At what biaxial strain in the (001) plane does the in-plane stress of Sr2Sb2S3O2 (C2/m) come to -3.260 GPa, within 0.300 GPa? I answered this with r2SCAN+rVV10 calculations in the unnamed code. Because the available runs cover just -2.4, -1.2, +1.2 and +2.4 %, the question can only be answered to the resolution of these settings.

The search began with a run at +1.2 %, giving 1.336 GPa. It is known that more stretching needs more tensile stress. As the result up to this point was too high, this pointed towards -2.4 %, which gave -3.185 GPa. The result is within the tolerance of the target, so the search finished after two runs.